### A crystal with a target formation energy from a set of crystals of space group Pa-3

Target: a formation energy of -0.38 eV/atom, within 0.05 eV/atom, among 13 crystals of space group Pa-3. Each candidate is calculated in turn with LDA in SIESTA 5.4.2.

For all candidates, the mean atomic mass is known beforehand:

| candidate | mean atomic mass (u) |
|---|---|
| PdTe2 | 121 |
| PtS2 | 86 |
| TaS2 | 82 |
| PbO2 | 80 |
| GaSb | 96 |
| TaTe2 | 145 |
| IrSe2 | 117 |
| ReTe2 | 147 |
| TiS2 | 37 |
| RuSe2 | 86 |
| AlSb | 74 |
| ZrSe2 | 83 |
| GeS2 | 46 |

Earlier results for crystals of space group Pa-3 show that those with a higher mean atomic mass mostly have a higher formation energy, which guides the choice.

1. We start with TiS2, which gives -1.30 eV/atom.
2. The result is too low. Next is GaSb, whose mean atomic mass is higher (96 u), giving -0.04 eV/atom.
3. A linear estimate from the last two results gives a mean atomic mass of about 80 u. The closest remaining candidate, PbO2 at 80 u, yields -1.06 eV/atom.
4. Too low, so we move to a higher mean atomic mass: PtS2, with 86 u, gives -0.35 eV/atom.

With the target of -0.38 eV/atom met within tolerance, this crystal ends the search. In total, four runs were made.